This section describes a search among 12 crystals that contain silicon for a density of 4.88 g/cm³, with a tolerance of 0.20 g/cm³. Calculations are performed with MACE-MPA-0+D3(BJ) in MACE, one candidate at a time. The mean atomic mass of each candidate is already known and is listed in the following table.

```
candidate,structure,mean atomic mass (u)
SiGeN2O,Cc,28.9
CdSiO3,C2/m,37.7
MgSiO3,Ibam,20.1
SiSn7,P3m1,107.4
Si3Pb3N8,Pm,58.4
SiSn3O8,Pmmm,42.7
SiGeP2,Cm,40.7
Zn4SiGeO8,I-4,35.0
ZnSiN2,R3m,30.4
SiGe3N4O2,P1,33.4
ZrSiO4,Pmc2_1,30.6
ZrSiO4,F-43m,30.6
```

For crystals that contain silicon, it is known from earlier results that a higher mean atomic mass is mostly accompanied by a higher density. This trend is used to select the next candidate.

1. A first calculation is made for SiGe3N4O2, yielding 4.15 g/cm³.
2. This result is below the target, so a crystal with a higher mean atomic mass is taken next: SiSn3O8, whose mean atomic mass is 42.7 u. It gives 6.29 g/cm³.
3. From the last two results, a linear estimate points to a mean atomic mass of roughly 36.6 u. Among those left, CdSiO3 is closest with 37.7 u. It returns 5.19 g/cm³.
4. The last result exceeds the target. A candidate with a lower mean atomic mass is therefore calculated: Zn4SiGeO8 (35.0 u), which yields 4.85 g/cm³.

The target is thereby met within the tolerance, and this crystal is taken as the one looked for.